The task is to find the biaxial strain in the (001) plane at which Si2SnO6 (C2) has a volume per atom of 13.88 Å³, within 0.03 Å³. The runs use PBEsol in VASP. The setting must be one of -2.4, -1.6, -0.8 and 0 %, as no other runs are possible.

At −1.6 %, the first run gives 13.72 Å³. The value so far is too low. Since stretching a crystal usually gives it more volume, the next setting is −0.8 %, which gives 13.90 Å³. Here the result meets the target of 13.88 Å³ within the tolerance, and the search is finished.